Finding the pressure at which GeTe (R3m) has the desired volume per atom

Calculations with r2SCAN, run in GPAW 26.7.0, are used to find the pressure that gives GeTe (R3m) a volume per atom of 24.3 Å³ within 0.2 Å³. The available settings are limited to 0, 1.5, 3, 4.5 and 6 GPa, and no runs can be made at other values.

The search begins at 1.5 GPa, with a result of 26.5 Å³.

The value obtained is too high. Physically, pressure lowers the volume per atom. The search accordingly proceeds to 3 GPa, with a result of 25.7 Å³.

By a linear estimate from the last two runs, the target lies near 5.6 GPa. The closest available setting, 6 GPa, gives 24.4 Å³.

The result lies within the tolerance of the target value, so the search is complete after three runs.

The table below records each run in the order performed.

```
pressure (GPa)	volume per atom (Å³)
1.5	26.5
3	25.7
6	24.4
```